The question here is at which pressure the mean nearest-neighbour distance of MgZn2CdO4 (P3m1) comes to 1.91 Å, to within 0.01 Å. Calculations with LDA in VASP 6.6.1 are used to find it. Keep in mind that runs are possible at 0, 4, 8 and 16 GPa and at no other settings.

Our starting point is 0 GPa. There the result is 1.97 Å. The result is too high. Physics helps with the next choice here: pressure usually brings the atoms closer together. Following this, we move to 4 GPa, which gives 1.95 Å.

That step helped, though not enough, so we continue to 8 GPa. The result there is 1.94 Å. A linear estimate from the last two runs points to about 20.0 GPa. The nearest setting we can use is 16 GPa, and it gives 1.91 Å. This value is close enough to the target, so the search is finished.